# Search over biaxial strain in the (010) plane for a target density in Sr2Mn2O5 (Pbam)

Calculations with PBEsol in GPAW determine at which biaxial strain in the (010) plane the density of Sr2Mn2O5 (Pbam) comes to 5.35 g/cm³ within 0.01 g/cm³. The available settings are limited to -1.5, -0.75, 0, +0.75 and +1.5 %.

A first run at 0 % gives a value of 5.39 g/cm³. So far the result is too high. From physics, stretching a crystal usually lowers its density. This points to +1.5 %, and the run gives 5.30 g/cm³.

A straight line through the last two runs reaches the target at about +0.67 %. The nearest available setting is +0.75 %, which gives 5.35 g/cm³. With 5.35 g/cm³ at +0.75 %, the target of 5.35 g/cm³ is met.